The band gap of GeSnO4 (Pmn2_1) depends on the biaxial strain in the (001) plane. We seek the setting that gives 1.1 eV, within 0.1 eV, using calculations with PBE in GPAW. Only the settings -2.4, -1.6, -0.8 and 0 % may be used for runs. Intermediate values are not accessible.

The first run, at 0 %, gives 0.7 eV.

The first run was placed at one end of the range of settings, and its result came out too low. Only settings on one side are left to try, so the search moves to -0.8 %, which gives 0.8 eV.

Since the last step moved toward the target without reaching it, we continue to -1.6 %, where the result is 0.9 eV.

We have moved the right way but have not yet gone far enough. A run at -2.4 % gives 1.1 eV.

This lies within the tolerance of the target, and the search ends here after four runs.